Runs with PBE in CP2K are used to find the biaxial strain in the (001) plane at which Ga4As3P (I-42m) reaches a density of 5.01 g/cm³. A deviation of up to 0.02 g/cm³ is accepted. Calculations are available only at -4.5, -3, -1.5 and 0 %.

The starting point is -3 %. There the value is 4.97 g/cm³. A result that is too low calls for a change of setting. The change is chosen because stretching a crystal usually lowers its density. -4.5 % is taken next. It yields 5.07 g/cm³. -4.5 % and -3 % are neighbouring settings. The target of 5.01 g/cm³ lies between their results. Neither result is within the tolerance. The closer one is -3 %, with 4.97 g/cm³. A straight line between the two results reaches the target at about -3.6 %.